# Searching crystals that contain ruthenium for a wanted density of states near the Fermi level

We search 8 crystals that contain ruthenium for a density of states near the Fermi level of 0.649 states/eV per atom, within 0.010 states/eV per atom, using PBEsol calculations in GPAW, one candidate after another.

Before starting, look at the mean nearest-neighbour distance of the candidates, which earlier calculations provide:

\begin{tabular}{lrr}
\hline
candidate & structure & mean nearest-neighbour distance (Å) \\
\hline
Sr2RuSnO6 & I4/m & 2.1059 \\
Ta2NbRu4W & P4mm & 2.6902 \\
KAlRu2O6 & Imm2 & 1.9160 \\
Hf2VRu & P4/mmm & 2.7883 \\
Rh2Ru & Immm & 2.6456 \\
TiRuSi2 & Pmn2\_1 & 2.4578 \\
CoRu2W & P4/mmm & 2.6405 \\
RuPbAs2 & R3m & 2.4467 \\
\hline
\end{tabular}

Among crystals that contain ruthenium, earlier results show that a larger mean nearest-neighbour distance mostly goes with a higher density of states near the Fermi level. We use this to choose the next candidate. Starting with Hf2VRu, the result is 1.292 states/eV per atom. Since the result is too high, we pick a crystal with a smaller mean nearest-neighbour distance, namely KAlRu2O6 (1.9160 Å), and get 0.645 states/eV per atom. The search among the candidates therefore ends with this crystal, whose result lies within the tolerance.